For CaCdC2O6 (R-3), the biaxial strain in the (10-10) plane is adjusted until the calculated volume per atom lies within 0.010 Å³ of 12.594 Å³. All runs use PET-OMat-S in UPET 0.3.1. The set of permitted settings is restricted to 0, +0.5, +1 and +1.5 %.

A first calculation at 0 % returns 12.374 Å³. The setting +0.5 % is chosen next, since the value so far is too low and stretching a crystal usually gives it more volume. The calculation at +0.5 % gives 12.442 Å³. A straight line through the last two runs reaches the target at about +1.62 %. The nearest available setting is +1.5 %, which gives 12.589 Å³. With this result the target of 12.594 Å³ is reached within the tolerance, and the search stops.